To find the biaxial strain in the (100) plane that brings the band gap of SiGe5N8 (Pm) to 4.026 eV, within a tolerance of 0.020 eV, a sequence of HSEsol calculations was run with the unnamed plane-wave code. The structures had been optimised beforehand with PBEsol, a different method from that of the present calculations. In practice this question can only be addressed at -2, -1, 0, +1 and +2 %, since these are the only settings at which runs are possible.

The search begins at 0 %, where the result is 3.979 eV. The first value undershoots, and to learn which way to proceed a run at -2 % is added, which gives 4.111 eV. On a linear estimate the target lies at about -0.7 %, and at -1 %, the nearest setting available, one obtains 4.059 eV. No available setting satisfies the target of 4.026 eV. The results for the adjacent settings -1 % and 0 % lie on either side of it without coming within the tolerance, and the nearer of them, -1 %, gives 4.059 eV. Interpolating linearly between the two suggests that the target would be reached at about -0.6 %.